## Searching among crystals that contain gallium for a chosen minimum direct gap

We look for a crystal with a minimum direct gap of 1.602 eV, within 0.030 eV, among 8 crystals that contain gallium, calculating one candidate after another with PBE in ABINIT. The crystal structures had already been relaxed with PBE+D3(BJ) before these calculations were made. The table below gives the mean atomic mass, already known, for each of the candidates.

```
candidate	structure	mean atomic mass (u)
GaSe	P6_3mc	74.35
Ga2SeS	R3m	62.62
GaInSe2	R3m	85.62
GaSe	P-6m2	74.35
GaInS2	R3m	62.17
Ga4TeSe3	P3m1	80.43
GaS	P-6m2	50.89
GaTe	P-6m2	98.66
```

For crystals that contain gallium, past results indicate that the mean atomic mass and the minimum direct gap tend to move in opposite directions. A higher mean atomic mass therefore points to a smaller minimum direct gap, which informs the next choice.

Beginning with Ga2SeS, we obtain a minimum direct gap of 1.137 eV.

The last result is too low. Going to a lower mean atomic mass means GaS, with 50.89 u, and its result is 1.608 eV.

With that result, the search has found its crystal, after two runs.